Sr2PdO3 (Immm): solving for the biaxial strain in the (100) plane at a wanted mean nearest-neighbour distance

Question: at what biaxial strain in the (100) plane does the mean nearest-neighbour distance of Sr2PdO3 (Immm) reach 2.1741 Å, within 0.0030 Å? I answered this with PBE calculations in VASP. The setting can only take the values -1.5, -0.75, 0, +0.75 and +1.5 %.

The initial calculation at 0 % gives 2.1886 Å. The last value is too high, and stretching a crystal usually moves its atoms apart. The next setting is therefore -1.5 %, with a result of 2.1560 Å. A straight line through the last two runs hits the target at about -0.67 %. The nearest available setting is -0.75 %, which gives 2.1722 Å. This meets the target within the tolerance. Total: three runs.